**Finding the biaxial strain in the (010) plane at which ZrCu (Cm) reaches a wanted mean nearest-neighbour distance**

This search targets a mean nearest-neighbour distance of 2.617 Å (within 0.001 Å) for ZrCu (Cm), varying the biaxial strain in the (010) plane. All runs use PET-OMAD-S in UPET. Runs can be performed at -3, -1.5, 0, +1.5 and +3 %, but not at any intermediate setting.

We start at 0 %, which gives 2.608 Å. The result falls short of the target, and with one point the direction is unclear. At −1.5 % we obtain 2.617 Å. The result falls within the tolerance, and no further runs are needed.